We have 14 crystals that contain phosphorus and want one whose formation energy is -0.3576 eV/atom, plus or minus 0.0500 eV/atom. One candidate at a time, we calculate it with PBEsol in Quantum ESPRESSO.

We can start from what earlier calculations tell us, namely the volume per atom of each candidate:

\begin{tabular}{lrr}
\hline
candidate & structure & volume per atom (Å³) \\
\hline
AlGa2PN2 & I-4m2 & 13.50 \\
CsSnP & P6\_3mc & 32.52 \\
In4PN3 & Pm & 17.67 \\
Li5PS4Cl2 & Amm2 & 18.06 \\
AlGa2As2P & C2 & 21.87 \\
VP & NiAs type & 12.87 \\
Cu2PF & P-4m2 & 13.26 \\
In4SbP3 & P-43m & 27.47 \\
Hg2PI & R3m & 31.25 \\
Al3P2N & Pm & 16.39 \\
Li2LaYCu4P4 & P-3m1 & 15.01 \\
YPb2PS6 & Fm-3m & 21.67 \\
Al7GaP8 & R3m & 20.40 \\
Li6PIO5 & F-43m & 11.36 \\
\hline
\end{tabular}

Earlier results for crystals that contain phosphorus show that those with a larger volume per atom mostly have a higher formation energy. That gives us a way to choose the next candidate.

1. For the first run we take Cu2PF and get -0.4303 eV/atom.
2. We're under the target, so the next candidate should have a larger volume per atom. Li2LaYCu4P4 has 15.01 Å³, and it comes out at -0.8581 eV/atom.
3. Against what the rule of thumb suggests, Li2LaYCu4P4 takes us further from the target, which shows the volume per atom isn't the whole story. Since that's too low, we look for a larger volume per atom. For YPb2PS6 the volume per atom is 21.67 Å³, and the result is -0.4940 eV/atom.
4. A straight line through the last two results puts the target at a volume per atom of about 24.16 Å³. Of the crystals left, AlGa2As2P comes nearest with 21.87 Å³, and it gives -0.3833 eV/atom.

Since the result is within the tolerance of the target value, this is the crystal we wanted.